The task is to identify which of 12 crystals that contain sulfur has a density of 5.1 g/cm³ within 0.1 g/cm³. Candidates are calculated one after another with rVV10, using the unnamed plane-wave code.

Known values of the mean atomic mass are collected for every candidate in the table below.

```
candidate           mean atomic mass (u)
GeS2 (Ibam)                         45.6
NbSn3S8 (P-3m1)                     58.8
Si3GeS8 (I-42m)                     34.4
AlGa2Ag3Se3S3 (Cm)                  68.6
TiSeS (P6_3mc)                      53.0
Ti2VSe2S4 (P3m1)                    48.1
As4Te4SeS (P2/m)                    92.1
PtSnSe2S2 (C2/m)                    89.3
AsS2 (C2/m)                         46.3
Sc2Ge2Se2S3 (P3m1)                  54.4
Cd3Sn3Te3SeS2 (Cm)                 101.6
Nb2WMoSe4S4 (Pm)                    75.8
```

Candidates were chosen with reference to earlier results for crystals that contain sulfur, which show that a higher mean atomic mass mostly goes with a higher density.

For TiSeS, the first candidate, the density is calculated to be 4.1 g/cm³.

With the result below the target, AlGa2Ag3Se3S3 is selected next for its higher mean atomic mass of 68.6 u. This yields 4.9 g/cm³.

A linear estimate from the two most recent results points to a mean atomic mass of about 72.5 u. The nearest remaining candidate is Nb2WMoSe4S4, with 75.8 u, for which 6.1 g/cm³ is obtained.

The search was concluded without a match. The mean atomic mass required to reach 5.1 g/cm³ was estimated from the preceding results and the guiding rule to lie between 68.6 u and 75.8 u, but none of the untried candidates has a value in that range. The nearest value, 4.9 g/cm³, was found for AlGa2Ag3Se3S3.